## Search over biaxial strain in the (100) plane for a target mean nearest-neighbour distance in AlCuTe2 (I-42d)

This section determines the biaxial strain in the (100) plane that gives AlCuTe2 (I-42d) a mean nearest-neighbour distance of 2.5959 Å, within 0.0020 Å, from r2SCAN+D3(BJ)-ATM calculations in the unnamed code. The available settings are limited to -3, -1.5, 0, +1.5 and +3 %.

At -3 %, the first calculation yields 2.5624 Å. So far the result is too low. From physics, stretching a crystal usually moves its atoms apart. This points to -1.5 %, and the run gives 2.5730 Å. The last two runs define a straight line that meets the target at about +1.7 %. We therefore calculate at +1.5 %, the nearest option, which gives 2.5956 Å. This value is within the tolerance, which ends the search.